Calculations with EAM in LAMMPS are used to determine the biaxial strain in the (010) plane at which the volume per atom of TiTa3Mo4 (Cmm2) equals 16.53 Å³, within 0.01 Å³. Calculations are available only at the following settings: -0.5, 0, +0.5 and +1 %.

Starting at +0.5 %, the calculation returns 16.72 Å³.

It is known that stretching a crystal usually gives it more volume. As the value was too high, the search moved to 0 %, and the result was 16.62 Å³.

Linear estimation from the last two runs places the target near -0.45 %. The closest available setting, -0.5 %, gives 16.53 Å³.

This lies within the tolerance of the target value, and the search ends here.

Table of all runs, listed in the order in which they were carried out:

| strain (%) | volume per atom (Å³) |
|---|---|
| 0.5 | 16.72 |
| 0 | 16.62 |
| -0.5 | 16.53 |